SiTe2 (CdI2 type): steering its uniaxial stress with the strain along [1-100] under uniaxial stress

We look for the strain along [1-100] under uniaxial stress that gives SiTe2 (CdI2 type) a uniaxial stress of -1.3 GPa, within 0.1 GPa, using LDA calculations in CP2K 2026.2. The available runs cover -2.4, -1.2, +1.2 and +2.4 % and nothing in between.

Starting from -1.2 %, the calculation gives -0.7 GPa.

It is known that more stretching needs more tensile stress. With the current value too high, the search moves to -2.4 % and obtains -1.3 GPa.

This result falls inside the tolerance, and the search stops here.